# Strain along [010] under uniaxial stress and the volume per atom of PbO (Pbcm)

Target: a volume per atom of 19.62 Å³ within 0.02 Å³ for PbO (Pbcm). Variable: strain along [010] under uniaxial stress. Calculations: rev-vdW-DF2, Quantum ESPRESSO 7.5. Runs can be made only at -1, 0, +1 and +2 %.

At 0 %, the first run gives 19.76 Å³. It is known that stretching a crystal usually gives it more volume. With the value too high, the search moves to -1 %, which gives 19.63 Å³. The target is 19.62 Å³, and this result is within the tolerance. Total: two runs.